In this example, runs with r2SCAN in the unnamed plane-wave code are made at different settings of uniaxial strain along z until the volume per atom of W (bcc) lies within 0.02 Å³ of 15.99 Å³. The admissible settings are 0, +0.5, +1, +1.5, +2, +2.5 and +3 %, and no values between them are computed.

A first calculation at +3 % gives 16.39 Å³. So far the value is too high. It is known that stretching a crystal usually gives it more volume. The search therefore moves to +2.5 %, with the result 16.31 Å³. A straight line through the last two runs reaches the target at about +0.50 %. The nearest available setting is +0.5 %, which gives 15.99 Å³. The answer is therefore +0.5 %, which gives 15.99 Å³. The search required three runs.